Finding the pressure that gives NiAs (NiAs type) a chosen Fermi velocity

This section asks what pressure brings the Fermi velocity of NiAs (NiAs type) to 6.526 ×10⁵ m/s. A tolerance of 0.010 ×10⁵ m/s applies, and the calculations use r2SCAN in VASP 6.6.1. No settings other than 0, 2, 4 and 8 GPa can be run.

At 2 GPa, the first calculation gives 6.600 ×10⁵ m/s. The value so far exceeds the target. To find the direction, a second run is made at 0 GPa, which gives 6.526 ×10⁵ m/s. This lies within the tolerance of the target, and the search ends.